I searched for the pressure at which the calculated band gap of CsLaCl4 (R-3m) equals 4.22 eV within 0.02 eV. All runs used WC in SIESTA. Only a fixed set of settings could be run, namely 0, 1.5, 3, 4.5 and 6 GPa.

The starting point was 6 GPa, where the value came out as 4.44 eV. At the extreme setting used first, the result came out too high. This left settings on one side only, and the following run, at 4.5 GPa, gave 4.38 eV.

The last two runs, joined by a straight line, point to about 0.5 GPa. I therefore calculated at 0 GPa and obtained 4.13 eV. According to a linear estimate, the target lies at about 1.6 GPa. The run at 1.5 GPa, as close to this as the settings allow, gave 4.23 eV. This is within the tolerance, so the search ended there after four runs.